We are looking for a crystal among 13 crystals that contain bismuth whose band gap is 1.660 eV to within 0.100 eV. The band gap is calculated for one candidate after another, using LDA in SIESTA. Keep in mind that a different method, PBEsol, was used to relax the crystal structures before these calculations were done.

To guide the search, we can use the mean atomic mass of each candidate, which is already known and given in the table.

```
candidate    structure  mean atomic mass (u)
InBiO3             R32                  74.4
Na2NbBiO6           R3                  44.4
Mn2CuBiSe4          Cm                  87.3
K2TaBiO6          Amm2                  56.4
Ba2YBiO6         Fm-3m                  66.9
SrTiNi2Bi2         R3m                 111.8
TaNbBi2O8           Pm                  68.3
NiBi         NiAs type                 133.8
Mg6BiAs3            Cm                  58.0
CsRbBi2F8         P2/m                  65.7
Ag3BiSe4          C2/m                 106.1
InBiC3N6           R3c                  40.4
Al4GaBi3O12         R3                  49.8
```

A useful guide here comes from earlier results for crystals that contain bismuth. In these, a higher mean atomic mass is mostly found together with a smaller band gap, and we chose candidates accordingly.

1. The first candidate is Al4GaBi3O12, and its band gap comes out as 2.441 eV.
2. Since we are above the target, we look for a higher mean atomic mass. For CsRbBi2F8 it is 65.7 u, and the result is 4.467 eV.
3. Against the rule of thumb, CsRbBi2F8 takes us further from the target. The mean atomic mass is clearly not the whole story, but the search goes on. Since we are above the target, we look for a higher mean atomic mass. For SrTiNi2Bi2 it is 111.8 u, and the result is 0.000 eV.
4. The last two results define a straight line, which meets the target at a mean atomic mass of about 94.7 u. Of the remaining candidates, Mn2CuBiSe4 with 87.3 u is nearest to this, and it gives 0.340 eV.
5. That is too low. The next candidate should have a lower mean atomic mass, so we choose Ba2YBiO6, with 66.9 u, and obtain 2.044 eV.
6. A straight line through the last two results puts the target at a mean atomic mass of about 71.5 u. Of the candidates left, InBiO3 comes nearest, with 74.4 u, and it gives 1.662 eV.

This is the crystal we were looking for, so the search ends here after six runs.